For SnS2 (single layer), we search for the biaxial strain in its plane that yields a mean nearest-neighbour distance of 2.548 Å within 0.001 Å, running LDA calculations in GPAW. Runs are available at 0, +0.75, +1.5 and +3 % and at no other settings.

Starting at +0.75 %, we find 2.556 Å.

The current result is too high, and stretching a crystal usually moves its atoms apart. The next run therefore uses 0 % and yields 2.549 Å. The value now falls within the tolerance, which ends the search after two runs.